Among 13 crystals that contain tantalum, find one with a formation energy of -1.652 eV/atom (tolerance 0.100 eV/atom). Calculations: vdW-DF-cx in SIESTA, one candidate per run. Candidates and their known mean atomic mass:

```
candidate            mean atomic mass (u)
TaN (P-62m)                            97
TaVWP3 (Cm)                            85
TiTaW2 (P4/mmm)                       149
Hf2TiTa2Se10 (P3m1)                   104
Sr2TaFeO6 (P4/mmm)                     51
HfTaSi2Ge2 (C2)                        93
ZrTa2C3 (C2/c)                         82
TaNbC2 (P4/mmm)                        74
TaNbO5 (P2_1/m)                        51
TaWSi (P3m1)                          131
TiTa2Mo2Se10 (P3m1)                    93
TaRhWMo (F-43m)                       141
TaMoSe4 (P-6m2)                        99
```

Among crystals that contain tantalum, those with a higher mean atomic mass have mostly had a higher formation energy in earlier results. That guides which candidate to try. TiTaW2 goes first and gives a formation energy of -0.028 eV/atom. Too high. A lower mean atomic mass should help, so TaN (97 u) comes next and yields -1.615 eV/atom. This crystal fits, so the search stops.